For TaNbO5 (C2/m), the minimum direct gap should reach 2.192 eV, give or take 0.020 eV. The setting varied is the pressure, and each run uses vdW-DF in SIESTA 5.4.2. All calculations start from structures that had already been relaxed with PBEsol. Runs are available only at the following settings: 0, 1.5, 3 and 6 GPa.

A first run at 0 GPa yields 1.825 eV.

A first run at the edge of the range gave too low a value. There is nothing further out to try, so the search moves inward to 1.5 GPa, which yields 1.846 eV.

Going the same way a bit further, the run at 6 GPa gives 2.200 eV.

That is within the tolerance, so the search ends here.